**The biaxial strain in its plane at which SnSb2Te4 (single layer) reaches a chosen electron affinity**

I looked for the biaxial strain in its plane at which SnSb2Te4 (single layer) has an electron affinity of 4.32 eV, allowing 0.02 eV either way, using r2SCAN in VASP. Only the settings 0, +0.75, +1.5 and +3 % can be run, and no values in between.

The calculation at 0 %, the first of the series, gave 4.21 eV. +1.5 % was tried next, because the first run, made at the end of the range of settings, gave a value that was too low and left candidates on one side only. It gave 4.44 eV. On a straight line through the two latest runs, the target falls at about +0.72 %. The run at +0.75 %, the closest available, gave 4.33 eV. With 4.33 eV at +0.75 %, the target of 4.32 eV is met, after three runs.